The task is to find, among 11 crystals that contain copper, one with a formation energy of −1.0498 eV/atom, to within 0.0500 eV/atom. Each candidate is calculated separately with MACE-MPA-0 in MACE.

The table below lists the mean nearest-neighbour distance of each candidate, taken from earlier calculations.

| candidate | mean nearest-neighbour distance (Å) |
|---|---|
| Mn4CoNiCu2Sb4 (I-42m) | 2.561 |
| Ba2Sc2CuO6 (I4/mmm) | 2.072 |
| CuRh (WC type) | 2.648 |
| InCuO (P4_322) | 2.022 |
| CuSnO2 (I4mm) | 2.116 |
| Cu4Sn4AsP3 (P-43m) | 2.711 |
| Cu2AgSn (F-43m) | 2.770 |
| In2Ni3Cu3 (R-3m) | 2.581 |
| NiCu (WC type) | 2.511 |
| In2Cu2O5 (P6_3/mmc) | 2.029 |
| GaCu3 (Cu3Au type) | 2.617 |

Earlier data on crystals that contain copper show a tendency that helps here. Those with a larger mean nearest-neighbour distance mostly also have a higher formation energy, and the next candidate is chosen accordingly.

The search starts with Cu4Sn4AsP3, which gives 0.2995 eV/atom. Because this is too high, we try CuSnO2, which has a smaller mean nearest-neighbour distance (2.116 Å), and obtain −1.0308 eV/atom. This crystal is the one that was looked for, so the search ends here.